To find a crystal with a shear modulus of 59.2 GPa (tolerance 3.0 GPa) among 16 crystals that contain magnesium, we calculated candidates individually with SevenNet-0+D3(BJ) in SevenNet. For each candidate, the table below lists the formation energy from earlier calculations.

| candidate | formation energy (eV/atom) |
|---|---|
| Rb2BaMgP2O8 (P-3m1) | -2.637 |
| MgMnS2 (P-4m2) | -1.083 |
| MgCdGe2O6 (R3) | -1.896 |
| MgZnSe2 (Pmn2_1) | -0.946 |
| Mg2GeSnO6 (R3) | -2.238 |
| MgCdSn2O6 (R3) | -1.889 |
| MgZnF4 (P-42_1m) | -2.912 |
| Mg2HgSeS2 (Imm2) | -0.997 |
| MgZnCl4 (C2/m) | -1.647 |
| MgZnGa4O8 (F-43m) | -2.061 |
| MgZnCl4 (P2/m) | -1.646 |
| Mg2Zn5Te6S (R3m) | -0.542 |
| MgHf2O5 (Cmcm) | -3.401 |
| Mg2Cd2TeSe3 (P3m1) | -0.803 |
| Mg8ZnCdO10 (C2/m) | -2.518 |
| Mg3Zn4CdO8 (Pm) | -1.891 |

Earlier results for crystals that contain magnesium show that those with a higher formation energy mostly have a lower shear modulus, and this trend guided the choice of candidates.

1. We began with Rb2BaMgP2O8, whose shear modulus comes out as 34.9 GPa.
2. Being too low, the value calls for a lower formation energy. For MgHf2O5, with -3.401 eV/atom, the result is 59.2 GPa.

No other candidates were needed, because this crystal meets the target of 59.2 GPa within the tolerance.